Finding a crystal with a wanted transverse speed of sound among crystals of four elements

Among 13 crystals of four elements, which has a transverse speed of sound of 4.1 km/s? We accept a deviation of 0.1 km/s. The transverse speed of sound comes from MACE-MPA-0 calculations in MACE, one candidate at a time. The table gives the known mean atomic mass of each candidate.

<table>
<tr><th>candidate</th><th>mean atomic mass (u)</th></tr>
<tr><td>HfTaSiC (P4/mmm)</td><td>99.9</td></tr>
<tr><td>ScInCu2O4 (P-3m1)</td><td>43.9</td></tr>
<tr><td>Ta3NbAl4O16 (Immm)</td><td>41.7</td></tr>
<tr><td>Sr2LaRuO6 (R-3)</td><td>51.1</td></tr>
<tr><td>Al5GaP3N3 (P3m1)</td><td>28.3</td></tr>
<tr><td>HfTi2TaO8 (Imm2)</td><td>48.6</td></tr>
<tr><td>NaLiY2Se4 (C2/m)</td><td>65.5</td></tr>
<tr><td>NdMn6SiGe5 (P-6m2)</td><td>66.5</td></tr>
<tr><td>VW2SiGe5 (Cm)</td><td>90.0</td></tr>
<tr><td>Zr2Hf4P5C (Cm)</td><td>88.6</td></tr>
<tr><td>GdGa2InO6 (Cm)</td><td>50.8</td></tr>
<tr><td>Cd6TeSe4S (Cm)</td><td>95.8</td></tr>
<tr><td>KLaHf2Se6 (P4/mmm)</td><td>100.9</td></tr>
</table>

Earlier results on crystals of four elements show mean atomic mass and transverse speed of sound moving in opposite directions in most cases. So a higher mean atomic mass points to a lower transverse speed of sound.

1. Starting with NaLiY2Se4, we obtain 2.3 km/s.
2. This lies below the target. We move to a lower mean atomic mass and pick Al5GaP3N3 (28.3 u). It gives 4.1 km/s.

This crystal fits. No further candidate is needed.